We look for a band gap of 0.6 eV, within 0.1 eV, among 12 crystals that contain aluminium. Each candidate is calculated separately. The method is r2SCAN, the program VASP.

Earlier calculations give the mean nearest-neighbour distance of each candidate. The table below lists them.

| candidate | structure | mean nearest-neighbour distance (Å) |
|---|---|---|
| AlIn4As3P2 | R3m | 2.54 |
| AlN | R3m | 1.89 |
| AlGaBi2 | Pmc2_1 | 2.75 |
| AlCuSe2 | I-42d | 2.41 |
| AlCuSe2 | P6_3/mmc | 2.33 |
| AlGa3Sb4 | Amm2 | 2.66 |
| Al4SbP3 | P-43m | 2.43 |
| AlGaCu2Te2Se2 | C2 | 2.47 |
| YScAlInN4 | Pmm2 | 2.21 |
| Al3WN2 | Imm2 | 1.95 |
| AlCuS2 | P1 | 2.23 |
| AlGaBi2 | P3m1 | 2.76 |

The mean nearest-neighbour distance helps us here. In earlier results for crystals that contain aluminium, crystals with a larger mean nearest-neighbour distance mostly had a smaller band gap. The search begins with AlN, which gives 4.5 eV. This is too high. So we pick a crystal with a larger mean nearest-neighbour distance: AlGaBi2 (P3m1), with 2.76 Å. It gives 0.0 eV. A linear estimate through the two most recent results gives a mean nearest-neighbour distance of about 2.64 Å. Of the candidates still available, AlGa3Sb4 lies nearest at 2.66 Å, and its result is 0.5 eV. It is within the tolerance, so the search ends with this crystal.